This search goes through 11 crystals of three elements to find one with an electronic permittivity of 6.35, within 0.30. Candidates are calculated one by one with PBEsol, using Quantum ESPRESSO 7.5.

The following table gives the minimum direct gap of the candidates, taken from earlier calculations.

```
candidate             minimum direct gap (eV)
Li9P2N (R-3m)                           1.402
Sr2CaTe3 (P-3m1)                        2.364
Cs2TeCl6 (Fm-3m)                        2.774
HfSi2O6 (C2)                            5.327
AlGa3O6 (R3)                            3.509
TaRuP (half-Heusler)                    1.575
SnSiO4 (F-43m)                          2.963
Ca2SiO4 (I4/mmm)                        5.076
Al2AsP (R3m)                            2.125
SiSnC2 (P3m1)                           1.984
SrCu2O2 (I4_1/amd)                      1.700
```

Among crystals of three elements, a larger minimum direct gap mostly goes with a lower electronic permittivity, as earlier results show. We use this to choose among the candidates. Candidate 1 is Cs2TeCl6, with a calculated electronic permittivity of 3.41. The result is below the target. The next choice is a crystal with a smaller minimum direct gap: SiSnC2, at 1.984 eV. It gives 8.35. Linear estimate from the last two results: minimum direct gap about 2.304 eV. The nearest remaining candidate, Sr2CaTe3 at 2.364 eV, gives 6.50. The result lies within the tolerance around the target, which makes this crystal the answer to the search.